The task was to find, by calculation with PBEsol in the unnamed code, the pressure at which Nb5CN4 (R-3m) has a mean nearest-neighbour distance of 2.1674 Å within 0.0020 Å. I should say that runs are possible at 0, 5, 10 and 20 GPa and at nothing in between.

Starting at 0 GPa, the result was 2.1852 Å. Up to now the value is too high. It is known that pressure usually brings the atoms closer together. Following that, the search moves on to 10 GPa, where the result is 2.1663 Å.

That meets the target within the tolerance, so there was no need to go further. In all, the search used two runs. Interpolating between the runs, exactly 2.1674 Å would be reached at about 9.42 GPa.